**Formation energy of In2O3 (R-3c) as a function of share of In replaced by Ti**

Calculations with PBE in VASP 6.6.1 were used to find the share of In replaced by Ti giving In2O3 (R-3c) a formation energy of -2.1375 eV/atom, within 0.0700 eV/atom. No runs were possible between or beyond the listed settings, which were 0, 25, 50, 75 and 100 %.

A first run at 100 % gave -2.9112 eV/atom. After the first run at an extreme setting gave a value that was too low, the search was limited to settings on one side. The result for 75 % was -2.4822 eV/atom. A linear estimate from the last two runs put the target at about 55 %. The run was made at 50 %, the nearest available, and gave -2.1480 eV/atom. The result fell within the tolerance, and no further runs were needed.